Searching crystals of space group P3m1 that contain sulfur for a target band gap

The band gap of 12 crystals of space group P3m1 that contain sulfur is not yet known. One with 2.75 eV, within 0.04 eV, is wanted. They are calculated one at a time with PBE0@PBE in GPAW 26.7.0. The structures were not relaxed with the method used here. They were relaxed with PBE+D3(BJ) first.

The candidates and their known mean atomic mass are as follows:

```
candidate    mean atomic mass (u)
Ga4In4Se5S3                    77
W4Se3S5                        94
Sn3Se2S4                       71
WSeS                           98
Ga4SeS3                        57
WMoSe2S2                       84
Ga3InS4                        57
WMo2S6                         63
In4SeS3                        79
Mo2TeSe2S                      85
Ga7InSe7S                      74
Mo2SeS3                        61
```

Earlier results on crystals of space group P3m1 that contain sulfur give a trend. Where the mean atomic mass is higher, the band gap is mostly smaller. The choice of candidate follows it. Mo2TeSe2S goes first and gives 1.57 eV. Since this falls short of the target, the search moves to a lower mean atomic mass. Ga4SeS3 has 57 u and gives 2.78 eV. This crystal matches the target. The search ends after two runs.